# Searching films that contain phosphorus for a target ionisation energy

The task is to find, among 12 films that contain phosphorus, a crystal whose ionisation energy lies within 0.02 eV of 5.61 eV. Candidates are calculated one after the other with r2SCAN in VASP. Earlier calculations give the following band gap for each of the candidates.

```
candidate        crystal structure    film  band gap (eV)
BPS4(100)                      I-4   7.9 Å            2.3
Al3In2P5(11-20)                R3m   4.0 Å            2.4
Al4As3P(010)                    Cm   7.9 Å            2.1
CdGeP2(110)                  I-42d   4.0 Å            1.4
YPO4(110)                 I4_1/amd   4.9 Å            5.1
Cs4CdAsP(11-20)                R3m   6.2 Å            0.7
ZnSiAsP(010)                    Cc  11.6 Å            1.0
Al3As2P(11-20)                P3m1   9.9 Å            1.2
ZnSiP2(110)                  I-42d   9.5 Å            1.2
AlInP2(100)                 Pmn2_1   4.0 Å            2.4
GaP(11-20)                wurtzite   3.8 Å            2.2
BP(110)                zinc blende  16.0 Å            0.6
```

For films that contain phosphorus, earlier results indicate that the band gap and the ionisation energy tend to rise together: a larger band gap mostly means a higher ionisation energy. The choice of candidates follows this. The search starts with YPO4(110), which gives an ionisation energy of 7.66 eV. The result is too high. Turning to a smaller band gap, the next candidate is Al3In2P5(11-20) (2.4 eV), which gives 6.03 eV. The last two results, joined by a straight line, point to a band gap of about 1.7 eV. Running CdGeP2(110) (1.4 eV), the nearest remaining, gives 5.82 eV. This is too high, so a crystal with a smaller band gap is next: ZnSiP2(110), whose band gap is 1.2 eV. It gives 5.81 eV. With the value too high, a candidate with a smaller band gap follows. Cs4CdAsP(11-20), whose band gap is 0.7 eV, gives 1.64 eV. The result lies below the target. The next candidate therefore has a larger band gap: ZnSiAsP(010), at 1.0 eV, which gives 5.60 eV. With this, the search has found the crystal it was looking for after six runs.